# Selection among crystals that contain magnesium by band gap

Which of the 12 crystals that contain magnesium has a band gap of 5.62 eV, to within 0.20 eV? Calculations with optB88-vdW in SIESTA 5.4.2 answer this, taking one candidate at a time. Structures: relaxed with r2SCAN prior to these calculations.

For every candidate the mean atomic mass is available in advance:

```
candidate   structure  mean atomic mass (u)
MgGaIn2         I-4m2                    81
MgZrO3           P4mm                    33
MgAl2O4        spinel                    20
Mg3CdSeS3        Amm2                    45
MgHfO3           P4mm                    50
Mg3Pb5SeS7        R3m                    88
Ba2MgSO6        Fm-3m                    43
MgHf2O5          Cmcm                    58
MgZnO2          Fd-3m                    30
MgTiO3           P4mm                    24
MgTi2O5          Cmcm                    25
Mg2Ni          P6_222                    36
```

In earlier results for crystals that contain magnesium, the band gap mostly falls as the mean atomic mass rises: a higher mean atomic mass goes with a smaller band gap. The candidates are chosen accordingly.

Starting with Mg3Pb5SeS7, the calculated band gap is 0.18 eV.

The result falls short of the target. The next candidate has a lower mean atomic mass: MgAl2O4 (20 u), giving 5.53 eV.

This crystal is the one sought, and the search ends after two runs.